# Search for the pressure that gives NaF (rock salt) a target lattice parameter a

Target: a lattice parameter a of 4.563 Å for NaF (rock salt), within 0.010 Å, reached by adjusting the pressure. Each run is an rSCAN calculation in GPAW. Only the settings 0, 2, 4 and 8 GPa can be used for runs.

The first run is made at 8 GPa. Result: 4.431 Å. So far the result is too low. It is known that pressure usually shortens the lattice parameters. The next setting was therefore 2 GPa, which gave 4.545 Å. The direction was right, the step too short. The next run, at 0 GPa, gives 4.597 Å. A target of 4.563 Å falls between the results of the adjacent settings 0 GPa and 2 GPa. Both miss the tolerance. The best available is 2 GPa, at 4.545 Å. The target is reached at about 1.3 GPa on a straight line between the two results.